This search covers 8 crystals that contain arsenic. It looks for an effective electron mass of 0.32 mₑ, within 0.01 mₑ. Each run is a HISS calculation in the unnamed plane-wave code for a single candidate. The band gap of each candidate is known from earlier calculations. The values are listed below.

| candidate | structure | band gap (eV) |
|---|---|---|
| MgBePb2As4 | I-4 | 0.70 |
| MgBeSi2As4 | I-4 | 2.06 |
| MgBeGe2As4 | I-4 | 1.65 |
| Al2GaIn2As5 | R3m | 1.42 |
| Cd2Ge2AsP3 | C2 | 1.90 |
| Zn3In3As2PTe3 | Cm | 1.47 |
| Al6SbAs4P | P3m1 | 1.46 |
| Cd2Ge2As3P | C2 | 1.23 |

Earlier results cover crystals that contain arsenic. Within this group, the effective electron mass is mostly larger when the band gap is larger. This trend guides the next choice. First, MgBePb2As4 is tried. Its effective electron mass is 0.07 mₑ. The value lies below the target. So the next candidate should have a larger band gap. Zn3In3As2PTe3 is chosen, at 1.47 eV. Its result is 0.09 mₑ. The result falls short. The search moves to a larger band gap. The candidate is MgBeSi2As4, at 2.06 eV. The result is 0.34 mₑ. By a straight line through the last two points, the target needs a band gap of about 2.01 eV. Of the remaining crystals, Cd2Ge2AsP3 is closest with 1.90 eV. It yields 0.11 mₑ. Outcome: no crystal found. Range expected for the band gap: 1.90 eV to 2.06 eV. This range follows from the results so far and the search rule. No untried candidate lies within it. Closest result: 0.34 mₑ, obtained for MgBeSi2As4. Runs made in total: four runs.